The task is to find the biaxial strain in the (001) plane at which Ge4TeSe2S (Pm) has a band gap of 0.60 eV, give or take 0.02 eV. We use PW91 in GPAW 26.7.0 and try one setting after another. It is important to know that the atomic positions and cell shapes came from an earlier relaxation with rev-vdW-DF2. Only -0.5, 0, +0.5 and +1 % are available as settings for the runs, and any answer must be chosen from among them.

To get started, we calculate at 0 % and obtain 0.64 eV. The value is above the target. Since one run does not show the direction, we try −0.5 % next and get 0.54 eV. No setting hits the target 0.60 eV within the tolerance. It lies between the results for −0.5 % and 0 %, two neighbouring settings, and 0 % is the nearer of them, with 0.64 eV. A straight line between those two results would meet the target at about −0.20 %.